The refractive index of crystals of three elements: locating a crystal with a wanted value

The task is to find which of 12 crystals of three elements has a refractive index of 2.670, within 0.030. For this, the refractive index of one candidate after another is calculated with r2SCAN, using the unnamed code.

The band gap of each candidate is known from earlier calculations and is listed in the following table.

```json
[
  {"candidate": "Sr2SnO4 (Cmce)", "band gap (eV)": 3.7},
  {"candidate": "ZnBeSe2 (R3m)", "band gap (eV)": 2.9},
  {"candidate": "NaPN2 (I-42d)", "band gap (eV)": 5.3},
  {"candidate": "LaCO (C2/m)", "band gap (eV)": 3.4},
  {"candidate": "ZrAs2S6 (P4_2/m)", "band gap (eV)": 1.3},
  {"candidate": "NaYSe2 (R-3m)", "band gap (eV)": 2.3},
  {"candidate": "Y2Si2S7 (C2/m)", "band gap (eV)": 1.8},
  {"candidate": "Zn2TeSe (I-42d)", "band gap (eV)": 1.7},
  {"candidate": "GaAl3N4 (Pm)", "band gap (eV)": 4.1},
  {"candidate": "ScInO3 (R3c)", "band gap (eV)": 3.5},
  {"candidate": "SrZrO3 (I4/mcm)", "band gap (eV)": 4.2},
  {"candidate": "Sc4InN5 (I4/m)", "band gap (eV)": 1.3}
]
```

From earlier results it is known that, for crystals of three elements, the refractive index is mostly lower when the band gap is larger. This rule, which is limited to crystals of three elements, is followed here.

First, Sc4InN5 is calculated, and a value of 2.952 is found. A larger band gap should bring the value down, so NaYSe2 is chosen, with 2.3 eV. Its result is 2.314. A straight line through the last two results puts the target at a band gap of about 1.7 eV. Of the remaining candidates, Zn2TeSe comes nearest, with 1.7 eV, and gives 2.684. This result lies within the tolerance, and the search among the crystals is stopped here after three runs.